Finding the biaxial strain in the (100) plane that gives GaInSbAs (Pmm2) a wanted density

Our aim is to tune the biaxial strain in the (100) plane until the density of GaInSbAs (Pmm2) equals 5.18 g/cm³ within 0.01 g/cm³, with every step computed using PET-OMat-S in UPET 0.3.1. The settings available for the runs are limited to -1.6, -0.8, 0, +0.8 and +1.6 %.

The search opens with a run at +0.8 %, and the result is 5.24 g/cm³.

The result up to this point is too high. It is known that stretching a crystal usually lowers its density, so the setting has to be shifted accordingly, and with +1.6 % the calculation gives 5.19 g/cm³.

Since this is within the tolerance, no further runs are needed, and the search ends after two runs.